At which share of Zn replaced by Cd does the lattice parameter a of ZnS (zinc blende) reach 5.73 Å, within 0.02 Å? We answer this with AM05 calculations in SIESTA. Settings available for runs: 0, 25, 50, 75 and 100 %. Intermediate values are not covered.

The first run, at 25 %, gives 5.52 Å. This falls short of the target. A run at 50 % is needed to see which way to go, and it yields 5.63 Å. From a linear estimate the target lies at about 73 %. Running at the nearest setting, 75 %, yields 5.74 Å. This meets the target of 5.73 Å within tolerance, and the search ends after three runs in total.